Target: a surface energy of 0.172 J/m² within 0.040 J/m², among 14 films with (001) faces that contain tellurium. Each candidate is calculated in turn with PET-OMAD-S in UPET 0.3.1. Each candidate's mean nearest-neighbour distance is already known from earlier calculations:

| candidate | crystal structure | film | mean nearest-neighbour distance (Å) |
|---|---|---|---|
| CaTe(001) | rock salt | 15.7 Å | 3.1119 |
| Te(001) | Pm-3m | 16.0 Å | 3.0644 |
| Pb3Te2Se(001) | Immm | 13.4 Å | 3.0158 |
| ReTeS(001) | F-43m | 5.1 Å | 2.4363 |
| Hf5Te4(001) | I4/m | 3.8 Å | 2.8314 |
| PdPtTe4(001) | P2_1/c | 6.6 Å | 2.6769 |
| SnTe2(001) | Pa-3 | 14.9 Å | 2.8513 |
| LiScTe4(001) | P2_1/c | 10.4 Å | 2.7692 |
| ZrTe(001) | Pnma | 14.0 Å | 2.8556 |
| GeTe(001) | rock salt | 10.7 Å | 2.7440 |
| InTe(001) | rock salt | 9.4 Å | 3.0341 |
| Ta4InTe4Se4(001) | F-43m | 5.5 Å | 2.6097 |
| RuTe2(001) | Pa-3 | 6.5 Å | 2.5742 |
| Cs2Te(001) | Pnma | 11.4 Å | 3.6483 |

Earlier results for films with (001) faces that contain tellurium show that a larger mean nearest-neighbour distance mostly goes with a lower surface energy. This guides the choice of candidates.

1. Candidate 1 is ReTeS(001), with a surface energy of 0.601 J/m².
2. Above the target, so a larger mean nearest-neighbour distance is tried next. LiScTe4(001), at 2.7692 Å, gives 0.305 J/m².
3. A straight line through the last two results gives a mean nearest-neighbour distance of about 2.9188 Å. The nearest candidate left, ZrTe(001) with 2.8556 Å, gives 1.089 J/m².
4. The result for ZrTe(001) runs against the rule of thumb, showing that more than mean nearest-neighbour distance matters. The search continues. Next, CaTe(001), picked for its larger mean nearest-neighbour distance of 3.1119 Å because the last value was too high. It returns 0.322 J/m².
5. The result is too high, which points to a larger mean nearest-neighbour distance. The next candidate is therefore Cs2Te(001), with a mean nearest-neighbour distance of 3.6483 Å, and it gives 0.157 J/m².

This crystal is the one looked for, and the search ends here.